**Determination of the biaxial strain in the (001) plane that sets the density of InH2F (P4/mmm)**

At which biaxial strain in the (001) plane does the density of InH2F (P4/mmm) come to 3.77 g/cm³, to within 0.01 g/cm³? Calculations with PBEsol in ABINIT 10.8.3 are used to find out. Runs are limited to -1.5, -1, -0.5 and 0 %.

The search starts at −0.5 %, with a result of 3.73 g/cm³. The last value is too low. Because stretching a crystal usually lowers its density, the search moves to −1.5 %. The result there is 3.81 g/cm³. A straight line through the last two points meets the target at about −1.00 %, so the next run is at −1 %, the nearest available setting. It gives 3.77 g/cm³. This is within the tolerance, and the search ends.